Using PET-OMat-S+D3(BJ) in UPET, we look for the share of S replaced by Cl at which Mo3SeS5 (Cm) has a lattice parameter a of 12.56 Å, give or take 0.01 Å. The settings we can compute are limited to 0, 6.67, 10 and 20 %.

Our first run is at 0 % and gives 12.41 Å. A first run at the outermost setting gave a value that was too low. The only way to go from there is toward the other end, so we tried 10 % next and got 12.48 Å. A straight line through the last two runs reaches the target at about 21.4 %. The nearest available setting is 20 %, which gives 12.56 Å. This is close enough to the target of 12.56 Å, and the search ends after three runs.